### Finding the pressure that gives NaBiS2 (P4/mmm) its target density

The question for NaBiS2 (P4/mmm) is at which pressure its density reaches 5.616 g/cm³, within 0.020 g/cm³. We are answering it with SevenNet-l3i5 calculations in SevenNet. Runs are only possible at 0, 1, 2, 3 and 4 GPa.

At 1 GPa, the starting point, the result is 5.364 g/cm³. Our current value is too low, and pressure raises the density. That tells us which side to search, so the next setting was 3 GPa, giving 5.535 g/cm³. Drawing a straight line through the last two results puts the target near 3.9 GPa. We ran the closest available setting, 4 GPa, and got 5.615 g/cm³. This meets the target of 5.616 g/cm³ within the tolerance, and the search is finished.